The question here is which of 10 crystals of space group C222 that contain silicon has a maximum zone-centre phonon frequency without LO shift of 412 cm⁻¹, within 2 cm⁻¹, where the maximum zone-centre phonon frequency without LO shift is calculated with PET-OMAD-S in UPET one candidate at a time.

For each candidate, the volume per atom is known from earlier work, and the table below summarises it.

| candidate | volume per atom (Å³) |
|---|---|
| HfV2Si6 | 13.62 |
| TiNb2Si6 | 14.22 |
| Ta2VSi6 | 13.75 |
| HfNb2Si6 | 14.84 |
| HfTa2Si6 | 14.77 |
| Ti2TaSi6 | 13.98 |
| W2MoSi6 | 13.28 |
| NbV2Si6 | 13.14 |
| Si3GeC2 | 13.30 |
| Ta2WSi6 | 13.97 |

The choice is guided by a pattern seen in earlier results for crystals of space group C222 that contain silicon: a larger volume per atom mostly comes with a lower maximum zone-centre phonon frequency without LO shift.

1. Starting with HfV2Si6, the maximum zone-centre phonon frequency without LO shift is 418 cm⁻¹.
2. That is too high, so a crystal with a larger volume per atom is next: Ta2VSi6, whose volume per atom is 13.75 Å³. It gives 422 cm⁻¹.
3. The result for Ta2VSi6 moved away from the target, against the rule of thumb, so the volume per atom is clearly not all that counts. The search continues. Because the result is too high, we choose Ta2WSi6 next, whose volume per atom of 13.97 Å³ is larger. Its value is 411 cm⁻¹.

Since the result agrees with the target value, 412 cm⁻¹, within the tolerance, this is the crystal we wanted.